## A search among crystals of space group R3m for a chosen elastic constant C12

Among 13 crystals of space group R3m, I wanted to find one with an elastic constant C12 of 84.6 GPa, allowing 4.0 GPa. Rather than calculating all of them, I computed the elastic constant C12 with PET-OMat-S in UPET for one candidate after another. Earlier calculations provide the mean nearest-neighbour distance of every candidate, and I collect them here.

```
candidate	mean nearest-neighbour distance (Å)
MgSnTeSe	2.9231
Al2Co2Cu	2.4977
Al3GaSb3As	2.6119
RbYBr2Cl2	2.8999
LiAuI2	2.7956
Ga3InBAs5	2.3920
Mn2CoAuSb2	2.5486
Fe2Co3Ni2Pt	2.4805
ZnPtP2	2.3180
AgSbS2	2.5852
Hf2TiNb2N5	2.1969
Zn5Te3Se2	2.5618
CrCdSe2	2.5587
```

My choice is guided by earlier results for crystals of space group R3m, in which those with a larger mean nearest-neighbour distance mostly show a lower elastic constant C12.

For Hf2TiNb2N5, the first candidate, I obtain 166.2 GPa. This is too high, so I turned to a crystal with a larger mean nearest-neighbour distance: Al3GaSb3As, whose mean nearest-neighbour distance is 2.6119 Å. It gives 31.2 GPa. A linear estimate from the last two results places the target near a mean nearest-neighbour distance of 2.4477 Å. The closest remaining candidate is Fe2Co3Ni2Pt (2.4805 Å), which gives 125.2 GPa. From the last two results, a linear estimate gives a mean nearest-neighbour distance of about 2.5373 Å for the target. The candidate left with the closest mean nearest-neighbour distance is Mn2CoAuSb2 (2.5486 Å), and it gives 73.0 GPa. As the value is too low, I went on to Al2Co2Cu, whose mean nearest-neighbour distance of 2.4977 Å is smaller. The calculation gives 100.8 GPa. In all, I made five runs in this search. On the evidence of those runs and of the rule by which candidates were chosen, the crystal I was seeking should have a mean nearest-neighbour distance between 2.4977 Å and 2.5486 Å, but no candidate left untried lies in that interval. The closest value among my results was 73.0 GPa, obtained for Mn2CoAuSb2.